It is to be determined at which share of Pd replaced by Pt the lattice parameter c of Pd2SiGe (Pmn2_1) reaches 6.111 Å, within 0.005 Å. This is answered by calculations with PBE in VASP 6.6.1. No setting other than 0, 37.5, 62.5, 75 and 100 % can be used in a run.

The first run is made at 37.5 % and gives 6.151 Å. The value obtained so far lies above the target. To determine the direction in which to proceed, a run at 62.5 % is added, and 6.108 Å is obtained. The search therefore ends, the target of 6.111 Å having been reached within the tolerance after two runs. For a result of exactly 6.111 Å, interpolation between the runs gives a setting of approximately 60.8 %.